The aim is to find the strain along [010] under uniaxial stress at which NbAlCo (Amm2) has a transverse strain of −0.22 %, to within 0.02 %. Runs are made with PBEsol in VASP 6.6.1. Only the following settings can be run: -1, -0.5, +0.5 and +1 %.

A first calculation at +0.5 % gives −0.11 %.

Current value: too high. Because a crystal that is stretched in one direction usually shrinks across it, the search moves toward +1 %. Result: −0.22 %. Since this lies within the tolerance, the setting is accepted and the search ends.